Goal: a transverse speed of sound of 2.7 km/s, within 0.1 km/s, among 10 crystals of three elements. One candidate per run, calculated with PBEsol in SIESTA.

The mean atomic mass of each candidate is already known:

| candidate | mean atomic mass (u) |
|---|---|
| LiTaO3 (R3c) | 47.2 |
| NiAuSn8 (C222) | 120.5 |
| LaMg2Ag (Heusler) | 73.8 |
| AlCuAg (P3m1) | 66.1 |
| ScInN2 (R-3m) | 46.9 |
| MnAuSb (I-4m2) | 124.6 |
| CaSn3Se4 (Pm-3m) | 89.0 |
| AlGa2P3 (I-4m2) | 43.2 |
| TiPtGe (half-Heusler) | 105.2 |
| Y2ZnS4 (spinel) | 53.1 |

In earlier results on crystals of three elements, mean atomic masses and transverse speeds of sound mostly move in opposite directions, a higher mean atomic mass going with a lower transverse speed of sound. The search relies on this.

Run 1: AlCuAg, giving 2.4 km/s. The result lies below the target, so the search moves to a lower mean atomic mass. LiTaO3, at 47.2 u, gives 3.4 km/s. A straight line through the last two results puts the target at a mean atomic mass of about 60.4 u. Of the remaining candidates, Y2ZnS4 comes nearest (53.1 u) and gives 2.6 km/s. With this crystal the target 2.7 km/s is met, and the search ends after three runs.